**Finding a suitable maximum zone-centre phonon frequency without LO shift among crystals that contain barium**

I wanted to find out which of 11 crystals that contain barium had a maximum zone-centre phonon frequency without LO shift of 528 cm⁻¹, within 30 cm⁻¹. The candidates were calculated one at a time with PET-MAD-S 1.6 in UPET. From earlier calculations, the volume per atom of every candidate was already known. These values are listed below.

| candidate | structure | volume per atom (Å³) |
|---|---|---|
| Ba3SnO4 | I4/mmm | 20.1 |
| BaCdW2O8 | I-4 | 14.5 |
| BaRh2AsP | I4mm | 20.7 |
| BaNa4S2Br2 | P4/mmm | 31.5 |
| BaLaAu10 | Pmmm | 21.9 |
| BaSn3 | Cu3Au type | 30.8 |
| Ba2ZnAsN | P2_1/m | 26.0 |
| BaWS4 | I4_1/a | 28.6 |
| BaAlCuH6 | F-43m | 11.7 |
| BaHfAl2O6 | P4/mmm | 10.4 |
| BaSrGa8 | C2/m | 21.6 |

Earlier results showed a trend for crystals that contain barium: those with a larger volume per atom mostly had a lower maximum zone-centre phonon frequency without LO shift. This guided which candidate was tried. The first candidate was BaNa4S2Br2, with a calculated maximum zone-centre phonon frequency without LO shift of 303 cm⁻¹. The value was too low. The next candidate therefore had a smaller volume per atom: Ba2ZnAsN, with 26.0 Å³, which gave 557 cm⁻¹. Since this was close enough to 528 cm⁻¹, this crystal was the one looked for and the search ended after two runs.